# A search over pressure for the wanted lattice parameter b of Ga2InBN4 (Cm)

Take Ga2InBN4 (Cm). We change its pressure until the lattice parameter b is 3.081 Å, within 0.006 Å. The calculations are MACE-MPA-0, done in MACE. The catch is that runs exist for 0, 5, 10 and 20 GPa and for nothing in between.

Start with 0 GPa. The value comes out at 3.122 Å.

Right now we are too high. From physics, pressure usually shortens the lattice parameters. So the next run should use 5 GPa. That run gives 3.084 Å. This meets the target 3.081 Å within the tolerance. No more runs are needed.